**Finding a crystal with a chosen effective electron mass among crystals that contain oxygen**

Which of these 10 crystals that contain oxygen has an effective electron mass of 0.426 mₑ, within 0.010 mₑ? The effective electron mass is calculated for one candidate at a time with PBE+D3(BJ) in CP2K. The geometries used here had been relaxed with r2SCAN first. We have the minimum direct gap for all candidates from earlier calculations. They are listed here.

```
candidate	structure	minimum direct gap (eV)
MgAlInO4	Imma	2.67
In2Ge2O7	Fd-3m	1.51
Na2H3CO4F	P2_1/m	5.35
Si3GeSeN4O	P1	3.69
Sr2MgSn2O7	P-42_1m	2.54
MgSiO3	P2_1/c	4.90
SiO2	P6_222	5.88
Mg2Ge3O8	C2/m	3.55
Na2BiSbO6	R3	1.81
Sr2MgPb2O7	P-42_1m	1.56
```

Among crystals that contain oxygen, a larger minimum direct gap has mostly gone with a larger effective electron mass in earlier results. That guides the choice here.

For Si3GeSeN4O, the first candidate, the calculation gives 0.711 mₑ. The result is too high. We move to Sr2MgPb2O7, whose minimum direct gap is smaller at 1.56 eV, and get 0.382 mₑ. The linear estimate is a minimum direct gap of about 1.84 eV. Na2BiSbO6, whose minimum direct gap is 1.81 eV, comes nearest and gives 0.424 mₑ. This crystal meets the target, and we stop.